The biaxial strain in the (001) plane is varied until the calculated mean nearest-neighbour distance of ScZn2CuSe4 (I-42m) comes within 0.001 Å of 2.469 Å. All runs use PBE in Quantum ESPRESSO 7.5. The setting can take only the values -3, -2, -1 and 0 %, and no others are available for calculation.

The initial run is made at 0 % and gives 2.475 Å.

At this stage the result was too high. It is known that stretching a crystal usually moves its atoms apart. Accordingly, the search moved to -2 %, where the calculated value was 2.469 Å.

As this is within the tolerance of the target value, no further runs were made. The search required two runs.